Search over share of Zn replaced by Cd for Mg4Zn3O7 (C2/m), target density 5.241 g/cm³ within 0.060 g/cm³, using r2SCAN+rVV10 in the unnamed plane-wave code. Only 0, 33.3, 66.7 and 100 % are available as settings.

First run at 100 %: 5.904 g/cm³. Since the first run already sat at an end of the range and came out too high, the search can only move the other way. 66.7 % gives 5.651 g/cm³.

The last two points, joined by a straight line, give about 13 %. Closest available is 0 %, giving 5.111 g/cm³. Target bracketed by 0 % and 66.7 %. Run at 33.3 %, between them: 5.386 g/cm³. No match. The target of 5.241 g/cm³ sits between the results for the adjacent settings 0 % and 33.3 %, both outside tolerance. 0 % is closest with 5.111 g/cm³. A straight line between the two results meets the target at roughly 16 %.